This entry determines, by PBEsol calculations in VASP, the shear strain between [010] and [100] at which Hf2N2O (Cm) attains a mean nearest-neighbour distance of 2.092 Å within 0.001 Å. I can only run calculations at the following settings: 0, +2.25, +4.5 and +6.75 %.

The first run, at 0 %, gives 2.098 Å.

I began at an extreme setting, and the value came out too high. That leaves the settings on a single side, and of these I take +4.5 % next. The result is 2.092 Å. This is within the tolerance, so I stop here.